### Selecting from crystals that contain arsenic by shear modulus

Among 12 crystals that contain arsenic, we look for a shear modulus of 30 GPa, within 1 GPa. The shear modulus of each candidate is calculated in turn, with PBEsol in VASP.

The table below lists the mean nearest-neighbour distance of each candidate, taken from earlier calculations.

| candidate | mean nearest-neighbour distance (Å) |
|---|---|
| GaAl3As4 (P-43m) | 2.46 |
| Mg4ZnHgAs4 (P3m1) | 2.67 |
| Ga4SbAs3 (I-42m) | 2.48 |
| Al3AsP2 (I-4m2) | 2.39 |
| LaScAs2 (P4/mmm) | 2.90 |
| Al2In2SbAs2P (Amm2) | 2.50 |
| AlIn2As3 (I-4m2) | 2.55 |
| Al5SbAs4 (R3m) | 2.48 |
| Mg4Ag4Sb3As (P-43m) | 2.75 |
| AlIn2AsP2 (I-4m2) | 2.48 |
| Ga4AsP3 (R3m) | 2.36 |
| AlGa4As4P (Imm2) | 2.42 |

For crystals that contain arsenic, earlier results give a useful rule: the mean nearest-neighbour distance and the shear modulus mostly move in opposite directions, so a larger mean nearest-neighbour distance points to a lower shear modulus. We let this guide the search. We begin with Mg4Ag4Sb3As, which gives 18 GPa. The result is below the target, so the next candidate should have a smaller mean nearest-neighbour distance. We take AlIn2As3, whose mean nearest-neighbour distance is 2.55 Å, and get 30 GPa. This crystal is the one we were looking for, since its result lies within the tolerance of the target.